The ionisation energy of 12 films that contain caesium is calculated one by one with PBE0@PBE (GPAW 26.7.0) until one reaches 8.631 eV within 0.200 eV. Relaxation was done separately, with r2SCAN. Known values of band gap from previous calculations, per candidate:

```
candidate       crystal structure    film  band gap (eV)
Cs3AlF6(110)                Fm-3m   6.5 Å            7.5
Cs2O(11-20)                  R-3m   6.2 Å            2.7
CsCSN(100)                   Pnma   4.0 Å            5.9
Cs2PtF6(110)                Fm-3m   9.5 Å            5.4
CsBaI3(010)                  Pnma   5.2 Å            5.8
CsClO4(001)                 F-43m   4.0 Å            7.8
Cs2SnBr6(111)               Fm-3m   6.2 Å            3.7
Cs2PtC2(11-20)              P-3m1   5.8 Å            1.8
CsCdBr3(10-10)           P6_3/mmc   6.6 Å            5.1
CsCaBr3(10-10)           P6_3/mmc   6.7 Å            6.6
Cs2TeCl6(111)               Fm-3m  12.0 Å            4.2
Cs2TeI6(111)                Fm-3m   6.7 Å            3.0
```

Previous results for films that contain caesium: larger band gap, mostly higher ionisation energy. Used to order the candidates.

First candidate: Cs3AlF6(110). Ionisation energy: 8.359 eV. Below target, so larger band gap next: CsClO4(001), band gap 7.8 eV, gives 8.566 eV. Accepted as the crystal looked for. Total: two runs.